## Crystals that contain tantalum: screening for a target formation energy

Our aim is a crystal with a formation energy of -3.217 eV/atom, within 0.100 eV/atom, among 9 crystals that contain tantalum. We calculate candidates one after the other with PBEsol in VASP. Earlier calculations give the mean nearest-neighbour distance for each candidate, as the table lists.

\begin{tabular}{lrr}
\hline
candidate & structure & mean nearest-neighbour distance (Å) \\
\hline
Ta2C & R-3m & 2.17 \\
La2YTaO7 & Cmmm & 2.14 \\
Ta4GaSe8 & F-43m & 2.49 \\
TaSeN & C2/m & 2.13 \\
TaNbAl6 & Cmmm & 2.70 \\
HfTaNb2N4 & R-3m & 2.19 \\
Ta2Cu3 & I4/mmm & 2.63 \\
ScTaO4 & I-4m2 & 1.99 \\
Ta2Si & I4/mcm & 2.59 \\
\hline
\end{tabular}

For crystals that contain tantalum, earlier results show that the formation energy mostly rises with the mean nearest-neighbour distance, with a larger mean nearest-neighbour distance giving a higher formation energy. This steers the search.

The first candidate is Ta2Cu3, and its formation energy comes out at 0.117 eV/atom. The last value lies above the target, so the next candidate needs a smaller mean nearest-neighbour distance. We choose ScTaO4 (1.99 Å), which gives -3.268 eV/atom. This crystal is the one the search looks for, so it ends here.